This entry looks for a density of 7.920 g/cm³, to within 0.400 g/cm³, among 11 crystals that contain carbon, calculating one candidate at a time with PBE in VASP 6.6.1.

Known mean atomic mass for all candidates:

```
candidate,mean atomic mass (u)
In2CS (P3m1),68.43
ZrTa4C5 (Immm),87.51
NbVC2 (P4/mmm),41.97
Co2W2CS (Pmn2_1),88.27
TaC2 (P6/mmm),68.32
SnC (rock salt),65.36
TiCrCN (R3m),31.47
Cd4CCl4 (I4/mmm),67.05
LiVC2O6 (R32),17.79
Ta5MoC6 (P-3m1),89.40
Si3C (Pmma),24.07
```

Among crystals that contain carbon, a higher mean atomic mass has mostly gone with a higher density in earlier results, so the choice is made with that in mind.

First candidate: TaC2, with a density of 12.295 g/cm³. The result lies above the target, so the search moves to a lower mean atomic mass. NbVC2, at 41.97 u, gives 6.788 g/cm³. Since this falls short, a candidate with a higher mean atomic mass is chosen: SnC (65.36 u), which returns 7.851 g/cm³. That matches the target within tolerance, and the search ends with this crystal.